At which biaxial strain in the (001) plane does the maximum zone-centre phonon frequency without LO shift of GaSb (zinc blende) come to 216.71 cm⁻¹, within 0.60 cm⁻¹? The question is addressed by calculations with PBE, carried out in VASP. Runs can be carried out at -2, -1, 0, +1 and +2 %, and at no other settings.

At 0 %, the initial calculation yields 209.84 cm⁻¹. With the result below the target and no direction yet known, a second run at -2 % is needed. It gives 216.68 cm⁻¹. The result is close enough to the target value of 216.71 cm⁻¹, so the search ends after two runs.